We look among 12 crystals that contain cadmium for one whose formation energy equals −1.23 eV/atom to within 0.06 eV/atom. Each candidate in turn receives a SevenNet-0+D3(BJ) calculation in SevenNet. For each candidate, the mean nearest-neighbour distance is already known from previous calculations. The table collects these values.

| candidate | structure | mean nearest-neighbour distance (Å) |
|---|---|---|
| CdSe | wurtzite | 2.654 |
| ZnCd2O3 | Imm2 | 2.065 |
| InCdAsTe | R3m | 2.683 |
| Mg2Cd3O5 | R3m | 2.070 |
| ZnCd2Te3 | Imm2 | 2.702 |
| CdS | rock salt | 2.717 |
| CdHg4S5 | I-4m2 | 2.559 |
| MgCdH4O4 | C2/m | 1.219 |
| CdHg5Se5S | Pm | 2.609 |
| CaMgCd2Cl8 | P2/m | 2.610 |
| CdSnO2 | I4mm | 2.172 |
| CdHg4Se5 | I-4m2 | 2.672 |

Within crystals that contain cadmium, a crystal with a larger mean nearest-neighbour distance mostly also has a higher formation energy, according to earlier results. The choice of the next candidate rests on this.

1. We begin with ZnCd2Te3, which gives −0.37 eV/atom.
2. Since the result exceeds the target, the next candidate has a smaller mean nearest-neighbour distance. We take ZnCd2O3 (2.065 Å) and find −1.17 eV/atom.

With this crystal the search reaches its goal. It takes two runs in all.